The aim is to find the pressure at which HfPbO3 (cubic perovskite) has a lattice parameter a of 4.09 Å, to within 0.01 Å. Calculations use PBEsol in ABINIT 10.8.3. The available runs cover 0, 3, 6 and 12 GPa and no other settings.

The search begins at 12 GPa, which gives 4.03 Å. The current result is too low, and pressure usually shortens the lattice parameters. The search accordingly continues with 6 GPa and obtains 4.06 Å. From the last two runs, a linear estimate gives 0.0 GPa. At 0 GPa, the closest available setting, the result is 4.11 Å. A straight line through the last two runs reaches the target at about 2.4 GPa. The nearest available setting is 3 GPa, which gives 4.09 Å. The result is close enough to 4.09 Å, and no further runs are needed.